**Finding the right thickness of a film with (110) faces for a target mean nearest-neighbour distance of MnNi (CsCl type)**

The question here: at what thickness of a film with (110) faces does the mean nearest-neighbour distance of MnNi (CsCl type) reach 2.4790 Å, within 0.0010 Å? We answer it with MACE-MPA-0 calculations in MACE. Calculations can be done at 4.1, 6.2, 8.3 and 10.3 Å and at no other settings.

Starting at 6.2 Å, we obtain 2.4756 Å. Too low so far. A second run at 8.3 Å, to learn the direction, gives 2.4787 Å. That meets the target, so we stop after two runs.